### Selection among crystals that contain aluminium by volume per atom

Candidates: 13 crystals that contain aluminium. The volume per atom of each is calculated in turn with SevenNet-l3i5 in SevenNet until one reaches 22.596 Å³ within 0.600 Å³. Known mean atomic mass for all candidates:

```
candidate          mean atomic mass (u)
Al2O3 (R-3c)                      20.39
Al2InP3 (P3m1)                    43.62
AlInO3 (Imma)                     37.96
TiAl4C4 (P-3m1)                   22.65
Al3Ga2As5 (Imm2)                  59.50
Al2Ga3P5 (R3m)                    41.80
TiAl2W3C2 (P3m1)                  84.67
Al5InWO12 (P1)                    32.92
MgZnAl4O8 (F-43m)                 23.26
AlInO2 (R-3m)                     43.45
AlSbO4 (P3_121)                   35.46
SrAl2In2 (Imm2)                   74.24
AlGa2In2P5 (Cm)                   55.09
```

Earlier results for crystals that contain aluminium show that a higher mean atomic mass mostly goes with a larger volume per atom. This guides the choice among crystals that contain aluminium.

The search starts with Al5InWO12, which gives 10.006 Å³. Since the value falls short of the target, SrAl2In2 is chosen next for its higher mean atomic mass of 74.24 u. Result: 25.845 Å³. From a straight line through the two latest results, the target corresponds to a mean atomic mass of about 65.76 u. The next candidate is Al3Ga2As5, at 59.50 u, with a result of 23.747 Å³. Joining the last two results by a straight line gives a mean atomic mass of roughly 51.41 u for the target. The closest candidate left is AlGa2In2P5, with 55.09 u. It gives 22.915 Å³. This is the crystal sought, and the search ends.